### Among crystals of space group P-43m that contain tin, a crystal with a given Young's modulus

Which of 8 crystals of space group P-43m that contain tin has a Young's modulus of 170.12 GPa, within 6.00 GPa? The Young's modulus is calculated with PET-OMat-S in UPET 0.3.1 for one candidate at a time.

Listed below is the volume per atom of each candidate, taken from earlier calculations.

```
candidate    volume per atom (Å³)
Si3SnC4                    11.792
Zr4Ni3PdSn4                19.934
Si5Sn3                     25.795
SiSn3C4                    14.710
Cu4SnN4                    12.146
Si4Ge3Sn                   23.390
Si4GeSn3                   26.381
Si3Ge4Sn                   23.729
```

The choice is guided by earlier results for crystals of space group P-43m that contain tin: in these, a larger volume per atom mostly comes with a lower Young's modulus. The first candidate is Si5Sn3, and its Young's modulus comes out as 94.16 GPa. With the result below the target, Zr4Ni3PdSn4 is chosen for its smaller volume per atom of 19.934 Å³. It gives 166.86 GPa. So Zr4Ni3PdSn4, with 166.86 GPa, is the crystal sought, found after two runs.